# Finding a chosen density among crystals that contain hafnium

Among 12 crystals that contain hafnium, one is wanted with a density of 7.1 g/cm³, give or take 0.2 g/cm³. The density comes from PET-MAD-S 1.6 calculations in UPET 0.3.1, run for one candidate at a time.

For every candidate, the mean atomic mass is known in advance. Here it is:

| candidate | structure | mean atomic mass (u) |
|---|---|---|
| HfSn3O8 | Pmmm | 55.22 |
| ZrHf2VSi4 | Pmm2 | 76.44 |
| ZrHf2TiO8 | Cmm2 | 52.01 |
| HfTaV2Si4 | Pmmm | 71.71 |
| HfSiGe2 | R3m | 87.96 |
| HfGeO4 | F-43m | 52.52 |
| ZrHf | R-3m | 134.86 |
| ZrHfVN3 | P-3m1 | 60.45 |
| HfTa2MoC4 | R3m | 85.55 |
| HfMoP2 | Imm2 | 84.10 |
| HfC | P6_3mc | 95.25 |
| HfTiSi2Ge2 | C2 | 71.30 |

Among crystals that contain hafnium, a higher mean atomic mass has mostly gone with a higher density in earlier results. That is a useful guide for picking the next candidate.

A first calculation for HfTaV2Si4 yields a density of 8.1 g/cm³.

That is too high, so the next candidate has a lower mean atomic mass: ZrHfVN3, with 60.45 u. It gives 9.3 g/cm³.

With ZrHfVN3, the result went the wrong way. The mean atomic mass alone does not decide the outcome, and the search carries on. To bring the value down, a crystal with a lower mean atomic mass is needed. ZrHf2TiO8, with a mean atomic mass of 52.01 u, gives 7.2 g/cm³.

That is close enough to 7.1 g/cm³, which makes this the crystal the search was after.